A target elastic constant C12 among crystals that contain indium

Target: an elastic constant C12 of 128.56 GPa, within 4.00 GPa, among 15 crystals that contain indium. Each candidate is calculated in turn using PBEsol in VASP.

For each candidate, the volume per atom from earlier calculations is as follows.

```
candidate	structure	volume per atom (Å³)
AlGaIn2As4	P3m1	25.5
ZrInCu2	Heusler	16.0
Y2Sc5InN8	P4/mmm	12.2
VInC2	R3m	13.6
GaIn2As2P	I-4m2	25.4
In2BiSb	P-4m2	36.3
ZnGaInSe4	I-4	24.9
AlIn2P3	I-4m2	23.6
Mg3In	P6_3/mmc	22.0
YIn5N6	P-3m1	12.9
Sr2InSbO6	P4/mmm	13.7
NaInSe2	R-3m	23.8
ScAl2InN4	R-3m	10.1
YScInN3	P3m1	12.7
Ga3InSb4	P-4m2	30.1
```

For crystals that contain indium, earlier data link a larger volume per atom to a lower elastic constant C12 in most cases, and this steers the selection.

Starting with Sr2InSbO6, the calculated elastic constant C12 is 79.22 GPa. As the value is below the target, ScAl2InN4 is chosen next for its smaller volume per atom of 10.1 Å³. It yields 130.19 GPa. This crystal is the one sought, and the search ends.